This search looked for a crystal among 8 crystals of space group R-3 that contain fluorine with a band gap of 6.969 eV, within 0.200 eV. The band gap was computed one candidate at a time, with HSE06 in the unnamed code. From earlier calculations, the volume per atom of every candidate was already known. These values are listed below.

```
candidate,volume per atom (Å³)
MgTiF6,14.2
InAsF6,16.9
CoPtF6,13.0
MnCoF6,12.7
MnNiF6,12.2
MgHfF6,15.9
InPF6,16.0
MgZrF6,15.9
```

Earlier results showed a trend for crystals of space group R-3 that contain fluorine: those with a larger volume per atom mostly had a larger band gap. This guided which candidate was tried. I started with CoPtF6, which gave 3.690 eV. Because the result was too low, the search turned to a larger volume per atom. MgHfF6, with a volume per atom of 15.9 Å³, gave 9.707 eV. A straight line through the last two results put the target at a volume per atom of about 14.6 Å³. Of the remaining candidates, MgTiF6 came closest, with 14.2 Å³, and it gave 6.936 eV. The result was within the tolerance, so this crystal was the one looked for.